The mean nearest-neighbour distance of CsCl (CsCl type) as a function of biaxial strain in the (001) plane

Calculations with PBEsol in VASP 6.6.1 were used to determine the biaxial strain in the (001) plane for which CsCl (CsCl type) reaches a mean nearest-neighbour distance of 3.513 Å, within 0.003 Å. Calculations are available only at -1.5, -0.75, 0, +0.75 and +1.5 %, so the answer is limited to these settings.

Starting at 0 %, we obtain 3.526 Å.

Given that stretching a crystal usually moves its atoms apart, a value that is too high points toward -1.5 %, and the run there gave 3.500 Å.

A linear estimate from the last two runs points to about -0.75 %. We used -0.75 %, as near to this as possible, and found 3.513 Å.

The target, 3.513 Å, is thus reached within the tolerance after three runs, and the search ends.